Search over biaxial strain in the (001) plane for a target in-plane stress in Sn2TeSe (Amm2)

Calculations with rev-vdW-DF2 in VASP 6.6.1 are used to find the biaxial strain in the (001) plane at which the in-plane stress of Sn2TeSe (Amm2) equals 1.436 GPa to within 0.300 GPa. Calculations are restricted to the settings -3, -1.5, +1.5 and +3 %.

Starting at +3 %, the result is 2.981 GPa. The result so far is too high, and more stretching needs more tensile stress. On that basis the search continues with -1.5 %, which returns -1.869 GPa.

A straight line through the last two runs reaches the target at about +1.6 %. The nearest available setting, +1.5 %, gives 1.638 GPa. The search ends here, since the result is close enough to the target. Total: three runs.